We look for the pressure that gives Zn3SnTe4 (P4/mmm) a mean nearest-neighbour distance of 2.835 Å, to within 0.003 Å, using PBE in VASP 6.6.1. The setup allows runs at 0, 1, 2 and 4 GPa and at no other settings.

We start at 4 GPa and get 2.811 Å. We know that pressure usually brings the atoms closer together. With the value too low, the next setting is 2 GPa, and it returns 2.835 Å. The result falls within the tolerance, and the search ends.